To find the strain along [010] under uniaxial stress for which the Fermi velocity of AlCuAgPt (Pmmm) equals 8.03 ×10⁵ m/s within 0.01 ×10⁵ m/s, we run a series of LAK calculations in VASP 6.6.1. We used crystal structures relaxed earlier with r2SCAN. Runs can be carried out at -1.6, -0.8, 0, +0.8 and +1.6 % but not in between or beyond these settings.

The search begins at 0 %, with a result of 7.97 ×10⁵ m/s.

The result lies below the target. To learn which way to go, we add a run at +0.8 %, which gives 8.03 ×10⁵ m/s. This is close enough to the target of 8.03 ×10⁵ m/s, within the tolerance, and the search ends after two runs.